### Locating a target effective electron mass within a set of crystals that contain magnesium

We sought which of 12 crystals that contain magnesium has an effective electron mass of 2.017 mₑ, within 0.060 mₑ, calculating the effective electron mass one candidate at a time with LDA in Quantum ESPRESSO 7.5. The minimum direct gap of each candidate is known from earlier calculations and is listed in the following table.

```
candidate,minimum direct gap (eV)
La2MgHfO6 (R-3),4.59
Mg2Sc2AlGaO8 (Pm),3.87
Mg4HgO5 (Immm),1.68
MgZn2O3 (P3m1),1.31
CaMgGe (half-Heusler),1.11
La2MgGeO6 (R-3),4.53
MgSnO3 (R-3),3.08
CaMg2PN (P4/mmm),0.33
MgZnSe2 (R3m),1.57
Mg2TeS (P3m1),1.42
MgZnSeS (P3m1),1.89
MgSe (rock salt),2.59
```

Earlier results for crystals that contain magnesium show that those with a larger minimum direct gap mostly have a larger effective electron mass. This guides the choice among the candidates.

We began with CaMgGe, whose effective electron mass comes out as 0.339 mₑ. With the result below the target, we turned to La2MgHfO6, whose minimum direct gap of 4.59 eV is larger, and found 2.024 mₑ. The search therefore ends with this crystal, which is the one that was sought.